Our aim was to identify, among 15 crystals of space group P3m1, a crystal with a volume per atom of 10.841 Å³ to within 0.700 Å³. Each candidate's volume per atom was calculated in turn with MACE-MPA-0 in MACE 0.3.16. The table below gives the mean atomic mass of each candidate, which was known before the search began.

| candidate | mean atomic mass (u) |
|---|---|
| MgHg3S2O2 | 90.3 |
| SiSnC4 | 32.5 |
| AlCuTe2 | 86.4 |
| Al2InN3 | 35.1 |
| CoNiRu | 72.9 |
| La2YAlO6 | 49.0 |
| Zn3HgO4 | 57.6 |
| Al8Bi3Sb3P2 | 79.4 |
| Mg8Hg4Te7Se4S | 93.2 |
| TiTa2VC2 | 80.8 |
| ZrHfSnO6 | 53.8 |
| ZnSnAsP | 72.5 |
| InCuPd | 94.9 |
| CoNiPtSi6 | 53.5 |
| Al2BN3 | 17.8 |

Since earlier work on crystals of space group P3m1 found that a higher mean atomic mass usually accompanies a larger volume per atom, the candidates were chosen with this in mind.

For Al8Bi3Sb3P2, the first candidate, the volume per atom turned out to be 28.614 Å³.

With the value above the target, we moved to Al2BN3, whose mean atomic mass of 17.8 u is lower, and found 9.093 Å³.

The last two results, joined by a straight line, suggest a mean atomic mass of about 23.3 u. The nearest remaining candidate is SiSnC4 (32.5 u), for which we found 10.325 Å³.

That matches the target of 10.841 Å³, and the search was complete.